The task here is to find, among 8 crystals of space group R32, a crystal whose maximum zone-centre phonon frequency without LO shift is 715.3 cm⁻¹ within 20.0 cm⁻¹. Each candidate is calculated in turn with PBEsol in the unnamed plane-wave code.

For each candidate, the volume per atom is already known from earlier calculations, and we list it below.

| candidate | volume per atom (Å³) |
|---|---|
| IrRu5 | 13.4 |
| Ba6Pd5O15 | 14.9 |
| GaInSe3 | 23.3 |
| Cu5Sn | 13.0 |
| Mg3S2 | 20.7 |
| Ti3Al2Mo3 | 15.4 |
| SrSc2SnO6 | 12.7 |
| Au5Sn | 17.9 |

Earlier results for crystals of space group R32 show that those with a larger volume per atom mostly have a lower maximum zone-centre phonon frequency without LO shift. We use this to guide the choice among the candidates.

Starting with Au5Sn, we obtain a maximum zone-centre phonon frequency without LO shift of 141.6 cm⁻¹. Since the value is too low, we choose SrSc2SnO6, which has a smaller volume per atom of 12.7 Å³. The calculation yields 725.8 cm⁻¹. The result agrees with the target within the tolerance, so the search ends with this crystal.